To find a crystal with a maximum zone-centre phonon frequency without LO shift of 120 cm⁻¹, within 6 cm⁻¹, candidates from a set of 9 crystals that contain arsenic are calculated one by one. The calculations use PBEsol in SIESTA.

Below, the candidates are listed with their mean atomic mass, which did not need to be calculated for the search.

```
candidate,mean atomic mass (u)
GeBiAsTe4 (I-4m2),123.8
SrLiAs (P-6m2),56.5
AlInAs2 (P3m1),72.9
NaLi2As (Heusler),27.9
WAs2 (P6_3/mmc),111.2
AlGaSbAs (P3m1),73.3
NaAsPI (P4mm),63.9
AlGaInAs3 (P3m1),72.7
TaNbAs2 (Imm2),105.9
```

Among crystals that contain arsenic, earlier results suggest that the maximum zone-centre phonon frequency without LO shift mostly falls as the mean atomic mass rises. The search uses this to choose the next candidate.

The search starts with NaLi2As, whose maximum zone-centre phonon frequency without LO shift turns out to be 359 cm⁻¹. To bring the result down, the search picks a crystal with a higher mean atomic mass: TaNbAs2 (105.9 u). It gives 274 cm⁻¹. The last result is too high, so a crystal with a higher mean atomic mass is next: GeBiAsTe4, whose mean atomic mass is 123.8 u. It gives 121 cm⁻¹. This is the crystal that was looked for, found after three runs.